This protocol describes a search for the strain along [0001] under uniaxial stress at which the Fermi velocity of LuSnPBr (R3m) equals 2.35 ×10⁵ m/s within 0.01 ×10⁵ m/s. All runs use rVV10 in the unnamed plane-wave code. The runs can only be carried out at the following settings: -1.5, -0.75, 0, +0.75 and +1.5 %.

We begin with 0 %, which yields 2.39 ×10⁵ m/s. That is too high. With one run we cannot tell which way to go, so a second run is made at −0.75 %. It gives 2.42 ×10⁵ m/s. Drawing a straight line through the last two results, we expect the target near +1.00 %. The closest setting we can use is +0.75 %. It gives 2.37 ×10⁵ m/s. A straight line through the last two runs reaches the target at about +1.35 %. The nearest available setting is +1.5 %, which gives 2.35 ×10⁵ m/s. That is close enough to the target, and no further run is needed.